Selecting by ionisation energy among sheets that contain bromine

The task is to identify, from 11 sheets that contain bromine, a crystal whose ionisation energy equals 7.4 eV within 0.1 eV. I proceed candidate by candidate, calculating the ionisation energy with PBE+D3(BJ) in GPAW 26.7.0. I begin with the band gap of the candidates, known from earlier calculations and given in the table below.

| candidate | form | band gap (eV) |
|---|---|---|
| SbBr3 | 4 layers | 2.251 |
| TiBrN | 2 layers | 0.615 |
| BiSbBr6 | 2 layers | 2.443 |
| Re3Te2Se2Br | single layer | 0.731 |
| NbSe2Br2 | 2 layers | 0.950 |
| YBr3 | 2 layers | 3.847 |
| Nb3Br8 | 2 layers | 0.234 |
| ScAgBr4 | 2 layers | 1.335 |
| SrPbI2Br2 | single layer | 2.823 |
| LiCuBr2 | single layer | 2.400 |
| In2PBr | single layer | 0.292 |

For sheets that contain bromine, previous results indicate that the ionisation energy is mostly higher when the band gap is larger. This tells me which candidate to take next.

A first calculation, for BiSbBr6, gives 6.7 eV.

As the value is too low, I went on to YBr3, whose band gap of 3.847 eV is larger. The calculation gives 7.4 eV.

This is the crystal I was looking for, so the search ends here, after two runs.